Using SIESTA and PW91, the band gap is calculated for candidates from a set of 15 crystals of four elements, one at a time, until a value within 0.100 eV of 0.833 eV is found.

Earlier calculations give the following values of formation energy for the candidates.

```
candidate          formation energy (eV/atom)
LaNbCoAu (Amm2)                          0.00
SrHgPI (Pmm2)                           -0.88
Y2TaSbO8 (P2)                           -2.95
TaNbV2O10 (Amm2)                        -2.53
In3AsPN (Pm)                            -0.06
ZrHfTi4N6 (C2/m)                        -1.96
ZnCdAsCl (P-6m2)                        -0.30
Li2TaNbO6 (R-3)                         -2.74
BaHfPCl (R3m)                           -1.31
ZrCoSi2Ge2 (R3m)                        -0.30
MgPb2TeSe2 (Imm2)                       -0.73
TiIrW2O8 (Cmm2)                         -2.10
LaCuNCl (R3m)                           -1.19
Al2GaInO6 (Cm)                          -2.32
Cs2Rb2Se3S3 (Cm)                        -0.98
```

For crystals of four elements, earlier results indicate that formation energy and band gap mostly move in opposite directions: a higher formation energy goes with a smaller band gap. This relation is used to select candidates.

1. The search begins with SrHgPI, which gives 1.132 eV.
2. Since the value exceeds the target, the search moves to a higher formation energy. ZnCdAsCl, at -0.30 eV/atom, gives 0.000 eV.
3. The two most recent results, on a straight line, reach the target at a formation energy of approximately -0.73 eV/atom. Calculated next: MgPb2TeSe2 (-0.73 eV/atom), with 0.903 eV.

This crystal is the one sought, and the search ends.